Question: which of the 12 films with (010) faces that contain arsenic has a work function of 3.975 eV, within 0.080 eV? I calculate the work function with PBE in GPAW, one candidate at a time.

For each candidate the mean nearest-neighbour distance is already known from earlier calculations, as follows.

| candidate | crystal structure | film | mean nearest-neighbour distance (Å) |
|---|---|---|---|
| Lu2Al2InAs(010) | Amm2 | 6.3 Å | 2.8319 |
| Ba6AlIn2As3(010) | – | 8 Å, In at the surface | 3.0625 |
| CrAs(010) | Pnma | 5.4 Å | 2.4500 |
| TaNbAsP(010) | Imm2 | 5.2 Å | 2.5074 |
| CuAsS(010) | Pnma | 3.8 Å | 2.2355 |
| NbVAs4(010) | Cm | 8.4 Å | 2.5290 |
| Al3SbAs2(010) | Imm2 | 6.3 Å | 2.5109 |
| Ba2AlAs(010) | – | 8 Å, Al at the surface | 3.0243 |
| Ru2AsP(010) | Pmc2_1 | 6.5 Å | 2.2595 |
| AlGa2SbAs2(010) | Imm2 | 6.3 Å | 2.5249 |
| NbAs2(010) | C2/m | 6.8 Å | 2.5699 |
| Mo2AsP(010) | Pmc2_1 | 6.4 Å | 2.3939 |

In earlier results for films with (010) faces that contain arsenic, mean nearest-neighbour distances and work functions mostly move in opposite directions, a larger mean nearest-neighbour distance with a smaller work function. That guides which candidate I try.

Run 1 is Al3SbAs2(010), giving 4.904 eV. The result is too high. Next is Ba2AlAs(010), with a mean nearest-neighbour distance of 3.0243 Å, which is larger. It gives 2.904 eV. Linear estimate: a mean nearest-neighbour distance of about 2.7494 Å. Among the remaining crystals Lu2Al2InAs(010) comes closest at 2.8319 Å. It gives 3.994 eV. This is the crystal I was looking for, and the search ends after three runs.